This search determines the biaxial strain in the (001) plane that gives Hf2N2O (C2/m) an in-plane stress of 4.40 GPa within 0.90 GPa. Each run is a PBEsol calculation in VASP 6.6.1. Only the following settings can be computed: -2, -1, +1 and +2 %.

Starting at +2 %, the result is 7.87 GPa.

The value so far is too high. Since more stretching needs more tensile stress, the next setting is +1 %, which gives 4.11 GPa.

This is within the tolerance, and the search ends here.

The exact target of 4.40 GPa lies at about +1.08 % when interpolated between the runs.